### Looking through crystals that contain aluminium for a set band gap

The task is to find, among 14 crystals that contain aluminium, one with a band gap of 1.270 eV, give or take 0.080 eV. Each candidate is calculated in turn with HSE06@PBE in GPAW. A separate method, PBEsol, was used to relax the structures first.

We already know the mean atomic mass of all candidates. Here it is:

```
candidate	structure	mean atomic mass (u)
NaAlTe2	I4/mcm	76
YAl3Ga2N6	P3m1	33
Al5In2SbAsP5	Cm	51
Al4Sb3P	I-42m	63
AlGaIn2P4	P-42m	56
Al5GaSb6	P31m	78
Al2Ga2SbAsP2	Cm	57
InAlN2	P-6m2	42
Al3Ga3AsP5	Cm	43
GaAl3N4	P-43m	26
AlBiO3	P4mm	57
Al3InAs3P	Cm	56
Al2Ga3InSb6	Cm	92
Al2GaAs2P	P1	51
```

In earlier results for crystals that contain aluminium, those with a higher mean atomic mass mostly had a smaller band gap. This rule shapes which candidate comes next. Starting with InAlN2, we get 1.756 eV. This is above the target. A candidate with a higher mean atomic mass should help, and Al2GaAs2P has one, at 51 u. Its result is 2.048 eV. The result for Al2GaAs2P moved away from the target, against the rule of thumb. So the mean atomic mass is not all that counts. The search goes on. Since the result exceeds the target, the next candidate should have a higher mean atomic mass. This is Al4Sb3P (63 u), which gives 1.643 eV. The last two results define a straight line. It reaches the target at a mean atomic mass of roughly 74 u. NaAlTe2, at 76 u, is the nearest candidate left, and it gives 1.897 eV. With NaAlTe2, the value went the wrong way. The mean atomic mass clearly does not tell the whole story. We continue. As the value is above the target, Al2Ga3InSb6 is chosen next for its higher mean atomic mass of 92 u. It yields 0.825 eV. By a linear estimate, the target sits at a mean atomic mass of about 85 u. The best match left is Al5GaSb6, whose mean atomic mass is 78 u. The calculation gives 1.269 eV. This crystal is the one the search was looking for.